For GaInN2 (P3m1), the aim is a mean nearest-neighbour distance of 1.981 Å within 0.003 Å, reached by varying the biaxial strain in the (11-20) plane. The runs use PET-OMAD-S in UPET 0.3.1. Calculations are available only at the settings -3, -1.5, 0, +1.5 and +3 %.

The opening run is made at 0 % and gives 1.996 Å. It is known that stretching a crystal usually moves its atoms apart. As the result so far is too high, the search moves to -3 %, where the value is 1.968 Å. The last two runs, joined by a straight line, point to roughly -1.6 %. At -1.5 %, the closest setting that can be used, the result is 1.981 Å. This satisfies the tolerance, which concludes the search.